The task is to tune the biaxial strain in the (001) plane for Sr3NbRu2O9 (Cmmm) until its in-plane stress is -7.90 GPa, give or take 0.70 GPa. Each run is a PBE calculation in VASP 6.6.1. Only -2, -1, +1 and +2 % can be used as settings.

Starting at +2 % gives 6.01 GPa. We try -1 % next, because the value is too high and more stretching needs more tensile stress. The run gives -3.82 GPa. The linear estimate from the last two runs is about -2.2 %. We take -2 %, the closest available setting. The result is -7.51 GPa. That is close enough to -7.90 GPa. We stop here.

For reference, the full list of runs follows. They are in the order they were done.

| strain (%) | in-plane stress (GPa) |
|---|---|
| 2 | 6.01 |
| -1 | -3.82 |
| -2 | -7.51 |